Nb5VN3 (Cm): setting the volume per atom by biaxial strain in the (001) plane

For Nb5VN3 (Cm), the question is which biaxial strain in the (001) plane gives a volume per atom of 13.29 Å³, to within 0.02 Å³. It is answered with PBE calculations in Quantum ESPRESSO. Calculations are restricted to -1.5, -0.75, 0, +0.75 and +1.5 %, with no values in between.

At 0 %, the first result is 13.07 Å³.

+1.5 % is chosen next because the value is too low and stretching a crystal usually gives it more volume. It gives 13.30 Å³. That is close enough to 13.29 Å³, and the search finishes here.